Which of these 11 crystals of space group P3m1 has a transverse speed of sound of 1.787 km/s, within 0.100 km/s? To find out, I calculate the transverse speed of sound for one candidate at a time with PBE in the unnamed code. Here are the candidates with their mean atomic masses, which are known in advance:

| candidate | mean atomic mass (u) |
|---|---|
| Zn2Hg2SeS3 | 88.4 |
| Mg4Si3SnN8 | 25.8 |
| KTlSnF6 | 52.9 |
| AlInP2 | 50.9 |
| ZnCuO2 | 40.2 |
| Mg3Te2Se | 67.8 |
| Nb2WCN2 | 68.3 |
| CdHgTeSe | 129.9 |
| Cd2SeS | 84.0 |
| MgGeN2 | 31.2 |
| Cd6TeSe5 | 99.7 |

For crystals of space group P3m1, earlier results suggest that the mean atomic mass and the transverse speed of sound mostly move in opposite directions: a higher mean atomic mass tends to mean a lower transverse speed of sound. I chose the candidates with this in mind.

Starting with Nb2WCN2, the result was 4.593 km/s.

That is too high, so the next candidate has a higher mean atomic mass: CdHgTeSe, with 129.9 u. It gave 1.417 km/s.

The result lies below the target. The next candidate was Cd6TeSe5, with a lower mean atomic mass of 99.7 u, and it gave 1.604 km/s.

Too low, so the search moved to a lower mean atomic mass. The next candidate, Zn2Hg2SeS3 with 88.4 u, gave 1.826 km/s.

That matches the target of 1.787 km/s within the tolerance, so this is the crystal I was looking for. It took four runs to find it.